The task is to find which of 14 crystals of two elements has a transverse speed of sound of 4.7 km/s, to within 0.2 km/s. The transverse speed of sound is calculated for one candidate at a time with TPSS in VASP. The table below lists the volume per atom of every candidate, as obtained in earlier calculations.

| candidate | structure | volume per atom (Å³) |
|---|---|---|
| AlN | zinc blende | 10.6 |
| AlAs | zinc blende | 23.2 |
| SnTe | rock salt | 32.6 |
| InAs | zinc blende | 29.3 |
| BaCl2 | fluorite | 33.1 |
| ZrN | rock salt | 12.1 |
| NaCl | rock salt | 22.9 |
| BaI2 | fluorite | 48.2 |
| GaP | zinc blende | 20.6 |
| AlN | NiAs type | 8.6 |
| AlP | zinc blende | 20.7 |
| InP | zinc blende | 26.3 |
| NaBr | rock salt | 27.1 |
| SnSe | rock salt | 27.5 |

In crystals of two elements, earlier calculations show the transverse speed of sound tending to be lower when the volume per atom is larger. Candidates are chosen with this in mind. The first candidate is NaBr, with a transverse speed of sound of 1.9 km/s. The value falls short of the target. We therefore moved to AlN (zinc blende), whose volume per atom is smaller at 10.6 Å³, and obtained 6.1 km/s. The last two results, joined by a straight line, point to a volume per atom of about 16.1 Å³. ZrN, with 12.1 Å³, is the closest remaining candidate and gives 4.6 km/s. That matches the target of 4.7 km/s, so this is the crystal being looked for.